## Finding the share of Ni replaced by Cu that gives LaNi5 (P6/mmm) a target mean nearest-neighbour distance

This page tracks a search for the share of Ni replaced by Cu that brings the mean nearest-neighbour distance of LaNi5 (P6/mmm) to 2.510 Å within 0.002 Å, with each run done in VASP 6.6.1 at the PBEsol level. The settings open to us are 0, 40, 60, 80 and 100 %, and no runs are possible in between.

The search begins at 0 %, where the value is 2.490 Å. The first run used the setting at the very end of the range, and its result came out too low. That leaves only the settings on one side of it, so the next run used 60 %, which gave 2.515 Å. Fitting a straight line through the two most recent results gives about 48 %, and the nearest setting, 40 %, yields 2.509 Å. The result is within the tolerance, which completes the search after three runs.

For reference, all of these runs are collected here in the order in which they were made.

\begin{tabular}{lr}
\hline
share replaced (\%) & mean nearest-neighbour distance (Å) \\
\hline
0 & 2.490 \\
60 & 2.515 \\
40 & 2.509 \\
\hline
\end{tabular}